For ZrHfN2 (P-6m2), the strain along [0001] under uniaxial stress that gives a mean nearest-neighbour distance of 2.281 Å, within 0.001 Å, is sought with vdW-DF-C09 calculations in SIESTA. The search is limited to runs at 0, +1.2, +2.4 and +3.6 %.

At 0 %, the result is 2.269 Å. It is known that stretching a crystal usually moves its atoms apart. With the current value too low, the next setting is +1.2 %, giving 2.275 Å.

A straight line through the last two runs reaches the target at about +2.4 %. The nearest available setting, +2.4 %, gives 2.281 Å. This is within tolerance of the target, 2.281 Å, and the search ends after three runs.